## The strain along [001] under uniaxial stress at which InTe (I4/mcm) reaches a given refractive index at 589 nm

The runs below search for the strain along [001] under uniaxial stress that gives InTe (I4/mcm) a refractive index at 589 nm of 4.32, allowing 0.01 either way. They were done with r2SCAN (shifted to the HSE06 gap) in VASP. The settings covered by the runs are 0, +0.8, +1.6 and +2.4 %. No other settings can be checked with this data.

The search starts at 0 %, where the result is 4.44. The search started at one end of the available settings. That first value is too high, so the remaining candidates all lie on one side, and +0.8 % comes next. Its result is 4.38.

Following a straight line through the two most recent runs, the target would be met at roughly +1.60 %. At +1.6 %, the nearest setting, the result is 4.32. Since this falls within the tolerance, the search is complete.